Finding a crystal with the wanted band gap among crystals that contain magnesium

We look for a crystal with a band gap of 3.0 eV, give or take 0.2 eV, among 14 crystals that contain magnesium. The band gap is computed for one candidate after another, with G0W0@r2SCAN in VASP. Before these calculations, all structures were relaxed with r2SCAN.

The mean atomic mass of each candidate is known beforehand and is shown below.

```
candidate	structure	mean atomic mass (u)
Mg2TaAlO6	Fm-3m	35.25
MgS	P4_2/mnm	28.18
MgSe	P4_2/mnm	51.64
MgO	zinc blende	20.15
MgSe	rock salt	51.64
MgO	rock salt	20.15
MgCdSeS	Pmm2	61.94
MgZn3W4N8	C2/m	66.74
Mg2AlGa3O8	R-3m	29.48
MgTe	P4_2/mnm	75.95
MgCd3S4	I-42m	61.22
Mg2Cd2TeS3	R3m	62.15
MgO	CsCl type	20.15
MgBe3Se4	P-43m	45.90
```

For crystals that contain magnesium, earlier calculations suggest that the mean atomic mass and the band gap tend to move in opposite directions: a higher mean atomic mass mostly means a smaller band gap. That guides which candidate to try.

First up is Mg2TaAlO6, with a band gap of 3.4 eV.

The value lies above the target, and MgBe3Se4, whose mean atomic mass of 45.90 u is higher, is tried next. The result is 4.2 eV.

The result for MgBe3Se4 moved away from the target, against the rule of thumb, so the mean atomic mass is clearly not all that counts. We carry on with the search. Being too high, this points towards a higher mean atomic mass. The candidate MgCd3S4, with a mean atomic mass of 61.22 u, gives 3.0 eV.

This crystal meets the requirement, which finishes the search after three runs.